Finding the pressure at which CaHfAl2O6 (R32) reaches a target lattice parameter a

I looked for the pressure that brings the lattice parameter a of CaHfAl2O6 (R32) to 5.216 Å, within 0.004 Å, using PBE in Quantum ESPRESSO 7.5 and trying one setting after another. I should add that I can only run the calculations at 0, 2.5, 5, 7.5 and 10 GPa and at nothing in between.

To begin with I tried 0 GPa, which gave 5.254 Å.
Since the value was too high and pressure usually shortens the lattice parameters, the sensible next step was 5 GPa. It gave 5.216 Å.
Since this lies within the tolerance, the search was complete after two runs.